**Looking through gold-doped crystals that contain ruthenium for a set change in volume per atom**

The task is to find, among 9 gold-doped crystals that contain ruthenium, one with a change in volume per atom of 1.57 %, give or take 0.05 %. Each candidate is calculated in turn with PBEsol in VASP. Previous work has computed the distance to the site's neighbours for each candidate. The table collects these values.

| candidate | crystal structure | defect | mean distance to neighbours (Å) |
|---|---|---|---|
| RuB2 | Pmmn | Au-doped, cell of 24 atoms | 2.27 |
| NiRuSi2 | P2_1 | Au-doped, −2% biaxial strain in the (001) plane, cell of 32 atoms | 2.68 |
| AlRu | P4/mmm | Au-doped, +3% biaxial strain in the (001) plane, cell of 32 atoms | 2.82 |
| Al2PtRu | Heusler | Au-doped, cell of 32 atoms | 2.64 |
| Ru | fcc | Au-doped, cell of 27 atoms | 2.73 |
| Ti2Al2RhRu3 | P4/mmm | Au-doped, cell of 32 atoms | 2.86 |
| NiRuSi4 | P4/mmm | Au-doped, cell of 24 atoms | 2.54 |
| Al4NiPtIrRu | Pmmm | Au-doped, cell of 32 atoms | 2.81 |
| Fe2PtRu | P4/mmm | Au-doped, cell of 32 atoms | 2.69 |

Earlier results for gold-doped crystals that contain ruthenium show a pattern. Those with a larger distance to the site's neighbours mostly have a smaller change in volume per atom. That helps steer the search.

1. We start with Au-doped Al4NiPtIrRu. The calculation gives 0.69 %.
2. That is too low, so the next candidate should have a smaller distance to the site's neighbours. The choice is Au-doped NiRuSi4, whose distance to the site's neighbours is 2.54 Å. It gives 2.05 %.
3. A linear estimate from the last two results points to a distance to the site's neighbours near 2.64 Å. The closest remaining candidate is Au-doped Al2PtRu, with 2.64 Å. Its result is 0.75 %.

What the search needed was a crystal with a distance to the site's neighbours between 2.54 Å and 2.64 Å. Both the results so far and the rule guiding the search point to that range. Among the candidates not yet tried, none lies inside it. Au-doped NiRuSi4 came nearest, with 2.05 %.